At which share of O replaced by S does the lattice parameter a of YAuO2 (R-3m) come to 3.6978 Å, to within 0.0300 Å? Calculations with r2SCAN in the unnamed code are used to find out. Permitted settings for the runs: 0, 25, 50 and 100 %.

A first calculation at 0 % yields 3.5557 Å.

The first run used a setting at one end of the range, and its result was too low. Only settings on one side of it remain, so 25 % is run next. It gives 3.6939 Å. This is within the tolerance, and the search ends.